At what biaxial strain in the (001) plane does the minimum direct gap of Li2AlGaO4 (C222_1) come to 3.87 eV, within 0.01 eV? This is settled by calculations with PBE in VASP 6.6.1. Calculations are available only at -2, -1, 0, +1 and +2 %.

At 0 %, the first run yields 3.84 eV.

Since the value is too low and one run leaves the direction open, the next run is at +1 %, giving 3.78 eV.

The direction was wrong, so -2 %, on the other side, is tried next. It gives 3.93 eV.

A linear estimate from the last two runs puts the target near -0.8 %. The closest setting available is -1 %, which gives 3.89 eV.

The search ends without a match. The settings -1 % and 0 % are neighbours whose results bracket the target of 3.87 eV, though both miss the tolerance. The closest result is that of -1 %, at 3.89 eV, and a linear estimate puts the target at about -0.6 %.